### Matching a target minimum direct gap within a set of crystals that contain tantalum

To find a crystal with a minimum direct gap of 4.12 eV (tolerance 0.10 eV) among 8 crystals that contain tantalum, we calculated candidates individually with LDA in GPAW. The crystal structures used here had previously been relaxed with PBEsol. The mean atomic mass of each candidate is already known and listed below.

```
candidate,mean atomic mass (u)
Mg4Ta2Se9 (P-3c1),77.99
Ta3VO10 (Pm),53.84
NaLiTa2O6 (Cmmm),48.78
TaVS5 (P2_1/m),56.03
NaLiTa2O6 (Fm-3m),48.78
Ta2O5 (C2/c),63.13
NaLiTaNbO6 (R3),39.98
ScTaGe2O6 (Pmm2),46.72
```

Earlier results for crystals that contain tantalum show that those with a higher mean atomic mass mostly have a smaller minimum direct gap, and this trend guided the choice of candidates.

We began with TaVS5, whose minimum direct gap comes out as 0.83 eV.

Next, NaLiTaNbO6 was chosen for its lower mean atomic mass of 39.98 u, since the previous value was too low. It yields 4.18 eV.

Since its value matches the target of 4.12 eV within the tolerance, this crystal is the one that was looked for.